We searched for the biaxial strain in the (001) plane that brings the band gap of TiCoSb (half-Heusler) to 1.060 eV within 0.009 eV, calculating each setting with r2SCAN in VASP. The available runs are restricted to 0, +0.8, +1.6 and +2.4 %, and intermediate settings were not computed.

We started at +0.8 %, which gives 1.123 eV. The value is above the target, but a single run gives no direction, so we tried +2.4 % next and obtained 1.011 eV. The last two runs, joined by a straight line, suggest roughly +1.70 %, and the nearest setting we could use, +1.6 %, yields 1.066 eV. The result falls within the tolerance, so no further runs are needed. In total the search took three runs.